Which biaxial strain in the (001) plane brings the density of InTe (rock salt) to 7.144 g/cm³, within 0.010 g/cm³, was established by successive LDA calculations with the unnamed code. Only the settings -1, -0.5, 0, +0.5 and +1 % can be examined, as the runs are restricted to these values.

The value obtained at 0 %, the starting point, is 7.101 g/cm³.

Because stretching a crystal usually lowers its density, a result that is too low points to the side of the range where −0.5 % lies, and the run at that setting gave 7.151 g/cm³.

This is close enough to the target of 7.144 g/cm³, and the search ended after two runs.